Calculations with VASP 6.6.1 at the MS-B86bl level were used to find the pressure for which the Fermi velocity of PbSe (CsCl type) lies within 0.070 ×10⁵ m/s of 5.067 ×10⁵ m/s. Only a fixed set of settings could be run, namely 0, 2, 4 and 6 GPa.

A first run at 0 GPa resulted in 4.620 ×10⁵ m/s.

At the extreme setting used first, the result came out too low. This left settings on one side only, and the following run, at 2 GPa, gave 5.094 ×10⁵ m/s. Since this value lies within the tolerance, no further runs were needed, and the search took two runs in total.